Search over share of Na replaced by Ag for a prescribed lattice parameter a in Na2Se (antifluorite)

Target: a lattice parameter a of 6.78 Å (tolerance 0.02 Å) for Na2Se (antifluorite), adjusted through the share of Na replaced by Ag. Method: PET-MAD-S 1.6, UPET. The computed settings are restricted to 0, 37.5, 62.5 and 100 %.

The first run, at 100 %, gives 6.41 Å. An end setting was used first and its value is too low. Only one side is left to search, and 37.5 % comes next, with 6.58 Å. The value approached the target but did not reach it. The next run, at 0 %, yields 6.78 Å. The result agrees with the target of 6.78 Å within the tolerance, so no further runs were made.